The task is to find which of 11 crystals that contain indium has a band gap of 4.49 eV, within 0.08 eV. The band gap is calculated for one candidate at a time, with mBJ in VASP 6.6.1. The crystal structures were relaxed beforehand with LDA. The mean atomic mass needs no calculation here. The known values are listed below.

| candidate | mean atomic mass (u) |
|---|---|
| InPb2SbO6 (P4/mmm) | 75 |
| InSb (wurtzite) | 118 |
| GaIn3N4 (Cm) | 59 |
| VInPb2O6 (P4/mmm) | 68 |
| YSc2In2N5 (R3m) | 48 |
| GaIn2N3 (P3m1) | 57 |
| Al2InAs3 (P3m1) | 66 |
| In3BN4 (Cm) | 51 |
| ScInN2 (C2/m) | 47 |
| AlInO3 (R3c) | 38 |
| ScAlInN3 (P3m1) | 38 |

Earlier results cover crystals that contain indium. In them, a smaller band gap usually accompanies a higher mean atomic mass. That trend guides which candidate comes next. A first calculation for In3BN4 gives 0.89 eV. The result is below the target. So a crystal with a lower mean atomic mass comes next: AlInO3, at 38 u. It yields 4.55 eV. The match is found. The search ends here, after two runs.